The 11 crystals of space group P3_121 are searched for a band gap of 4.130 eV, within 0.200 eV, by calculating one candidate at a time with HSE06@PBE in GPAW. All calculations use structures relaxed earlier with PBEsol.

The mean atomic mass of each candidate is already known:

| candidate | mean atomic mass (u) |
|---|---|
| AlAsO4 | 27.65 |
| BPO4 | 17.63 |
| In2O3 | 55.53 |
| AlPO4 | 20.33 |
| AlNO4 | 17.50 |
| GaPO4 | 27.45 |
| AlSbO4 | 35.46 |
| InAsO4 | 42.29 |
| SiSe2 | 62.01 |
| AlBiO4 | 49.99 |
| BaZnO2 | 58.68 |

In earlier results for crystals of space group P3_121, the band gap is mostly smaller where the mean atomic mass is higher. Candidates are chosen accordingly.

The search starts with AlAsO4, whose band gap comes out as 6.000 eV.

This is too high, so a crystal with a higher mean atomic mass comes next: InAsO4, with 42.29 u. It gives 4.182 eV.

The value falls inside the tolerance, so the search stops with this crystal.